Candidates from crystals of space group I-4 for a required bulk modulus

Search over 13 crystals of space group I-4 for a bulk modulus of 86.9 GPa, to within 2.0 GPa. Calculations: r2SCAN in GPAW, one crystal at a time. From previous calculations, the mean nearest-neighbour distance of each candidate is as follows.

| candidate | mean nearest-neighbour distance (Å) |
|---|---|
| NaAl2AgSe4 | 2.4837 |
| AlCdCuHgSe4 | 2.4763 |
| In2CdS4 | 2.4867 |
| In4SeC2S | 2.3008 |
| Ga4Ge2SeS | 2.4379 |
| ZnCu2SiS4 | 2.2131 |
| Ga4SiGeSe2 | 2.4407 |
| InTlAg2S4 | 2.5104 |
| AlGaAg2Te4 | 2.6726 |
| ZnBeGeSnP4 | 2.2866 |
| Mg2SiGeP4 | 2.3372 |
| Li2ZnSiS4 | 2.2391 |
| Al4SeC2S | 2.0820 |

Past results for crystals of space group I-4: where the mean nearest-neighbour distance is larger, the bulk modulus is mostly lower. Choosing candidates on that basis.

For Ga4SiGeSe2, taken first, the calculated bulk modulus is 63.8 GPa. Too low, so next a crystal with a smaller mean nearest-neighbour distance: ZnBeGeSnP4 (mean nearest-neighbour distance 2.2866 Å), which gives 82.3 GPa. The last two results, joined by a straight line, meet the target at a mean nearest-neighbour distance of about 2.2483 Å. Of the remaining crystals, Li2ZnSiS4 (2.2391 Å) is closest. It gives 48.3 GPa. The result for Li2ZnSiS4 moved away from the target, against the rule of thumb, so mean nearest-neighbour distance is not all that counts. Carrying on. Since the last result is too low, tried Al4SeC2S (a smaller mean nearest-neighbour distance, 2.0820 Å) and got 115.5 GPa. A straight line through the last two results puts the target at a mean nearest-neighbour distance of about 2.1489 Å. Nearest of those left is ZnCu2SiS4, at 2.2131 Å, and it gives 86.4 GPa. This is the crystal sought (target 86.9 GPa). Search stopped after five runs.